A target electron affinity among films that contain selenium

Among 10 films that contain selenium, we look for one with an electron affinity of 3.9 eV ± 0.1 eV. Candidates are calculated one by one with RPBE in SIESTA 5.4.2. Before these calculations, each structure was relaxed with PBE. From earlier calculations, the candidates have the following band gaps:

```
candidate             crystal structure    film  band gap (eV)
GaCuTeSe(010)                        Cc   4.2 Å          1.627
Mg2Cd2TeSe3(11-20)                 P3m1   6.6 Å          2.296
MgCdSe2(10-10)                   P6_3mc   3.7 Å          2.526
Cd2HgSeS2(11-20)                   P3m1   4.3 Å          2.067
Cd5Se4S(11-20)                      R3m   8.7 Å          1.671
Zn5Se2S3(11-20)                     R3m   7.9 Å          2.731
CaSe(001)                     rock salt  14.9 Å          2.437
GaCuSe2(110)                      I-42d   6.0 Å          0.858
AlCuSe2(110)                      I-42d  10.0 Å          1.268
Mg3Cd3Te2SeS3(10-10)               P31m  13.0 Å          2.040
```

Since earlier results for films that contain selenium mostly pair a larger band gap with a smaller electron affinity, the search is guided by the band gap.

First candidate: GaCuSe2(110), with 4.4 eV.

The value exceeds the target, so the choice moves to a larger band gap. AlCuSe2(110) (1.268 eV) gives 3.9 eV.

The search is over: this is the crystal sought. Total: two runs.